### Worked exercise: screening elemental crystals for a given longitudinal speed of sound

The target was a longitudinal speed of sound of 4.418 km/s, with a tolerance of 0.200 km/s, and the candidates were 11 elemental crystals. Each run used PBE in GPAW and covered a single candidate. Before the search, we gathered the mean nearest-neighbour distance of each candidate from earlier calculations:

\begin{tabular}{lrr}
\hline
candidate & structure & mean nearest-neighbour distance (Å) \\
\hline
Ge & Ia-3 & 2.477 \\
Mg & hcp & 3.159 \\
Cu & hcp & 2.576 \\
Ag & hcp & 2.931 \\
Si & Ia-3 & 2.343 \\
Zr & hcp & 3.183 \\
Si & diamond & 2.371 \\
Sn & I4/mmm & 3.313 \\
V & bcc & 2.601 \\
Zr & fcc & 3.196 \\
Ag & P6\_3/mmc & 2.917 \\
\hline
\end{tabular}

For elemental crystals, earlier results indicated that a larger mean nearest-neighbour distance mostly went with a lower longitudinal speed of sound. We used this to choose among the candidates.

The first candidate was Zr (hcp), whose longitudinal speed of sound came out as 4.636 km/s.

The last value exceeded the target, so Zr (fcc), with its larger mean nearest-neighbour distance of 3.196 Å, was calculated next, giving 4.502 km/s.

With the value inside the tolerance around the target of 4.418 km/s, this crystal was the answer, found after two runs.